Using r2SCAN+D3(BJ) in GPAW, we determine the biaxial strain in the (0001) plane at which WMoSe4 (P-6m2) attains an effective hole mass of 0.810 mₑ, to within 0.008 mₑ. We compute this quantity only at -1, 0, +1 and +2 %.

We start at 0 % and obtain 0.863 mₑ. This is too high, and a single run does not show which way to go, so we add a second run at +2 %, which gives 0.769 mₑ. The straight line through the two most recent points crosses the target at roughly +1.1 %. Running at +1 %, as close as the settings allow, gives 0.811 mₑ. The result meets the tolerance, and no further runs are needed.